## The maximum zone-centre phonon frequency without LO shift of crystals of three elements: selecting a candidate with a desired value

The search covers 11 crystals of three elements, of which one with a maximum zone-centre phonon frequency without LO shift of 567.44 cm⁻¹, to within 30.00 cm⁻¹, is required. Each candidate is calculated individually with LDA in SIESTA 5.4.2. Earlier calculations provide the volume per atom for every candidate, as given in the following table.

```
candidate,structure,volume per atom (Å³)
Cd3Te2Se,I-4m2,31.2
WPI,P-6m2,19.6
Pd2NCl,P-4m2,14.5
LiTaO3,R3c,10.2
TaAsI,P-6m2,22.0
TaNbN2,Pmm2,10.5
AgNbO3,cubic perovskite,12.1
ZrCoBi,half-Heusler,18.9
NbCoSb,half-Heusler,17.0
Ag2PdH4,I4/mmm,9.8
GaSbAs2,R3m,27.3
```

The choice is guided by a trend in earlier results for crystals of three elements: those with a larger volume per atom mostly show a lower maximum zone-centre phonon frequency without LO shift.

For TaNbN2, the first candidate, the calculation yields 604.68 cm⁻¹. Being too high, this value points to a crystal with a larger volume per atom. AgNbO3, with 12.1 Å³, is calculated next and gives 547.84 cm⁻¹. This crystal is therefore the one sought, and the search ends.